Using PET-OMat-S in UPET 0.3.1, we search for the biaxial strain in the (001) plane at which the volume per atom of FeCoNiPt (Pmmm) equals 12.352 Å³ to within 0.010 Å³. The only settings at which we can run the calculation are -1, -0.5, 0, +0.5 and +1 %.

The first run, at -0.5 %, gives 12.327 Å³. We know that stretching a crystal usually gives it more volume. With the current value too low, this points us toward +0.5 %, and the run there gives 12.454 Å³. Since the target falls between the values found at -0.5 % and +0.5 %, the next run is at 0 %, in between, and it yields 12.392 Å³. Between the neighbouring settings -0.5 % and 0 % the result passes through the target of 12.352 Å³, but neither of them lands within the tolerance. The best we can offer is -0.5 %, at 12.327 Å³. A straight line through the two results suggests that the target corresponds to roughly -0.31 %.